Which biaxial strain in the (001) plane gives CrMo7N8 (Pmm2) a density of 8.91 g/cm³, to a tolerance of 0.02 g/cm³? Runs with MACE-MPA-0 in MACE 0.3.16 settle the question. The settings open to calculation are restricted to -1.2, 0, +1.2 and +2.4 %.

At −1.2 %, the starting point, the result is 9.02 g/cm³.

The search has so far produced a value that is too high. Because stretching a crystal usually lowers its density, it proceeds to 0 %, where the result is 8.90 g/cm³.

That result lies within the tolerance, and the search is complete.

An interpolation between the runs places the exact value of 8.91 g/cm³ at about −0.10 %.